**Crystals of space group P-4m2: crystal with a given maximum zone-centre phonon frequency without LO shift**

Target: a maximum zone-centre phonon frequency without LO shift of 356.2 cm⁻¹ within 10.0 cm⁻¹. Candidates: 11 crystals of space group P-4m2. Calculations: PET-MAD-S 1.6, UPET 0.3.1, one at a time. Already available for all candidates is the mean atomic mass:

| candidate | mean atomic mass (u) |
|---|---|
| YGaAs2 | 77 |
| Zn2PbP2 | 80 |
| Al3Ga3Cu2 | 52 |
| Cu2NF | 40 |
| SiSn2C | 69 |
| GePb3 | 174 |
| Al3Ga3Ag2 | 63 |
| RbMgInP2 | 57 |
| TiTlCuN2 | 69 |
| Nb2CuAuSi4 | 70 |
| Al3Ga3Au2 | 86 |

Trend for crystals of space group P-4m2 from earlier results: higher mean atomic mass, mostly lower maximum zone-centre phonon frequency without LO shift. The candidates are chosen accordingly.

Run 1, SiSn2C: 526.1 cm⁻¹. The result exceeds the target. Next: Al3Ga3Au2, whose mean atomic mass is higher (86 u). Result: 242.0 cm⁻¹. The last two results, joined by a straight line, place the target near a mean atomic mass of 79 u. Zn2PbP2, with 80 u, comes nearest and gives 260.4 cm⁻¹. Too low. Next candidate, lower in mean atomic mass: Nb2CuAuSi4 (70 u), with 357.7 cm⁻¹. The target is 356.2 cm⁻¹, and this crystal meets it. Total: four runs.